Picking one of the crystals of space group Pm that contain nitrogen by its effective electron mass

Our candidates are 10 crystals of space group Pm that contain nitrogen. The goal is an effective electron mass of 0.27 mₑ, within 0.01 mₑ. Each calculation uses PBE in SIESTA and covers one crystal.

First, the band gap of every candidate. Earlier calculations give these values:

| candidate | band gap (eV) |
|---|---|
| Ge5SnN8 | 1.065 |
| HfGe2N4 | 1.283 |
| Al2InBN4 | 2.111 |
| Ge2SnN4 | 0.661 |
| HfSi2GeSn2N8 | 1.048 |
| Hf2Si2GeSnN8 | 1.898 |
| YAl2InN4 | 1.121 |
| Hf3Si2GeN8 | 2.092 |
| SiGeSn4N8 | 0.652 |
| Ga3InN4 | 0.814 |

We can lean on earlier results for crystals of space group Pm that contain nitrogen. In those, crystals with a larger band gap mostly had a larger effective electron mass. The choice follows this trend.

First up is YAl2InN4, with an effective electron mass of 0.21 mₑ.

That is too low. So next we pick a crystal with a larger band gap: HfGe2N4, at 1.283 eV. It gives 0.27 mₑ.

This is the crystal we were looking for.